For TiC (rock salt) I wanted the thickness of a film with (001) faces at which the mean nearest-neighbour distance reaches 2.100 Å, within 0.002 Å. I searched for it with SevenNet-0 calculations in SevenNet 0.13.0. Runs can be done at 4.3, 8.6, 12.9 and 17.2 Å and at no other setting.

The first run, at 17.2 Å, gave 2.134 Å.

The first run, made at the limit of the available settings, produced a value that was too high. All remaining candidates therefore lay on one side of it, and of these I took 8.6 Å, which gave 2.101 Å.

Since this lies within the tolerance, no further runs were needed. The search took two runs in total.